This section determines the strain along [010] under uniaxial stress at which the mean nearest-neighbour distance of ReWMo2S8 (Cm) equals 2.382 Å to within 0.001 Å, using PBE+D3(BJ) calculations in VASP. Calculations can be carried out only at -4.5, -3, -1.5 and 0 %.

A first calculation at 0 % gives 2.394 Å. The current value is too high. It is known that stretching a crystal usually moves its atoms apart. The search therefore moves to −1.5 %, which yields 2.390 Å.

Linear estimation from the last two results places the target near −4.5 %. The closest setting available is −4.5 %, where the value is 2.383 Å. The target, 2.382 Å, is thus reached within the tolerance after three runs.